**Target volume per atom for W2N (P-31m): a search over biaxial strain in the (0001) plane**

The aim is to find the biaxial strain in the (0001) plane at which W2N (P-31m) has a volume per atom of 12.68 Å³, to within 0.02 Å³. I use PBE in VASP. I can run calculations only at the following settings: -2, -1, 0, +1 and +2 %.

Run one, at 0 %: 12.48 Å³.

So far the result is too low. Because stretching a crystal usually gives it more volume, the next run used +2 %. It gives 12.67 Å³. It matches the target of 12.68 Å³ within the tolerance. Search complete.